**Searching crystals that contain yttrium for a chosen transverse speed of sound**

Calculations with SevenNet-0 in SevenNet search 9 crystals that contain yttrium for a transverse speed of sound of 2.18 km/s, within 0.06 km/s, one candidate at a time.

The known mean atomic mass of the candidates is collected in the following table.

| candidate | mean atomic mass (u) |
|---|---|
| LaGdY10 (Cm) | 98.77 |
| La2YCu3O6 (C2/m) | 54.45 |
| LaLuYAlO6 (R3) | 52.58 |
| Y3InN4 (R-3m) | 54.70 |
| YNiSb (half-Heusler) | 89.79 |
| YVRu2 (P4/mmm) | 85.50 |
| YScN2 (P4/nmm) | 40.47 |
| YRu2ReSi2 (Cmmm) | 88.90 |
| YPt3 (Cu3Au type) | 168.54 |

Among crystals that contain yttrium, a higher mean atomic mass mostly goes with a lower transverse speed of sound, as earlier results show. The search uses this to pick candidates. For the first candidate, YRu2ReSi2, the calculation gives 2.34 km/s. That is too high, so the next candidate has a higher mean atomic mass: LaGdY10, at 98.77 u. It gives 1.01 km/s. A straight line through the last two results puts the target at a mean atomic mass of about 90.09 u. Of the candidates left, YNiSb comes nearest with 89.79 u, and it gives 2.16 km/s. This crystal is the one the search looks for, so the search ends.